# Biaxial strain in the (0001) plane as a control on the density of Ga3InN4 (P3m1)

At which biaxial strain in the (0001) plane would the density of Ga3InN4 (P3m1) come to 6.415 g/cm³, within 0.007 g/cm³? We answered this with PET-OMAD-S runs in UPET. The available runs covered -0.5, 0, +0.5 and +1 % and no other settings.

Starting at +0.5 %, we obtained 6.323 g/cm³. Because stretching a crystal usually lowers its density, and the value so far was too low, we moved to 0 %. It gave 6.369 g/cm³. A linear estimate from the last two runs put the target near -0.50 %, so we ran at -0.5 %, the closest setting available. It gave 6.417 g/cm³. That result lay close enough to the target of 6.415 g/cm³, so no further runs were made.